We have 11 crystals of space group R3. We want one whose minimum direct gap is 1.760 eV, give or take 0.100 eV. Candidates are calculated one by one with PBE in GPAW. Earlier calculations give the volume per atom of each candidate. They are listed below.

| candidate | volume per atom (Å³) |
|---|---|
| ZrTiMn2O6 | 11.7 |
| HfZn2SnO6 | 11.8 |
| Al3InO6 | 9.8 |
| Al2GaInS6 | 19.1 |
| LuTaPb2O6 | 15.7 |
| Ca2MgZn3O6 | 13.9 |
| Lu2AlGaO6 | 11.2 |
| Pt3PO4F3 | 16.3 |
| NaLiNbPS6 | 24.4 |
| Al8AsP7 | 19.4 |
| LaYCr2O6 | 11.6 |

Among crystals of space group R3, a larger volume per atom mostly goes with a smaller minimum direct gap. We use this to choose the next candidate. The first candidate is HfZn2SnO6. Its minimum direct gap comes out at 2.547 eV. A larger volume per atom should bring the value down. So we try Ca2MgZn3O6, at 13.9 Å³. The result is 1.731 eV. So this crystal is the one sought. We stop here.